Our question concerns BeCdTeSe (P3m1): which share of Cd replaced by Zn yields a band gap of 2.24 eV within 0.01 eV? We proceed by running HSE06 calculations in VASP 6.6.1. Before these calculations, the structures were relaxed using PBEsol, which is not the method used for the values here. Since calculations could be done at 0, 33.3, 66.7 and 100 % only, the question must be answered among these values.

Starting at 66.7 %, we find 2.38 eV. Too high so far. Since one run alone does not show which way to go, a second one follows at 33.3 %, yielding 2.33 eV. We are closer but not there yet. Going further, to 0 %, yields 2.24 eV. Since this is within the tolerance of the target value, the search is complete after three runs.